We have 13 sheets that contain tin and want one with an effective hole mass of 0.34 mₑ, give or take 0.06 mₑ. The effective hole mass is obtained from r2SCAN+rVV10 calculations in VASP, for one candidate after another. Earlier calculations give the following values of minimum direct gap for the candidates.

\begin{tabular}{lrr}
\hline
candidate & form & minimum direct gap (eV) \\
\hline
SnSe & single layer & 1.49 \\
SnPbTe2 & 2 layers & 0.80 \\
Ge5Sn3Se4S4 & single layer & 1.31 \\
PtSn2Se3S3 & 2 layers & 1.40 \\
SnSeS & single layer & 1.74 \\
SnSe2 & 4 layers & 1.25 \\
NbSn2BiO6 & single layer & 3.11 \\
GeSn2Se3S3 & 2 layers & 0.69 \\
Sn2SeS3 & single layer & 1.51 \\
SnPS3 & single layer & 2.19 \\
PtSnSe4 & single layer & 1.49 \\
GeSnS3 & single layer & 2.23 \\
MgSnP2S6 & 2 layers & 2.51 \\
\hline
\end{tabular}

We choose with a rule drawn from earlier results for sheets that contain tin: a larger minimum direct gap mostly means a larger effective hole mass.

The first candidate is Ge5Sn3Se4S4, with an effective hole mass of 0.47 mₑ. That is too high, so next we take a crystal with a smaller minimum direct gap: SnSe2, whose minimum direct gap is 1.25 eV. It gives 0.39 mₑ. Since the result lies within the tolerance, this is the crystal sought and no further candidates need checking.